Search for the share of Ta replaced by V at which TaB2 (P6/mmm) reaches a set bulk modulus

Using Quantum ESPRESSO 7.5 with PBEsol, I determine at which share of Ta replaced by V the bulk modulus of TaB2 (P6/mmm) is 319 GPa, to within 1 GPa. I can run the calculations only at the following settings: 0, 33.3, 66.7 and 100 %.

I start at 66.7 %. The result is 302 GPa.

The value is too low, but I do not yet know the direction. At 0 %, I obtain 320 GPa.

This is close enough to 319 GPa, so no further run is needed.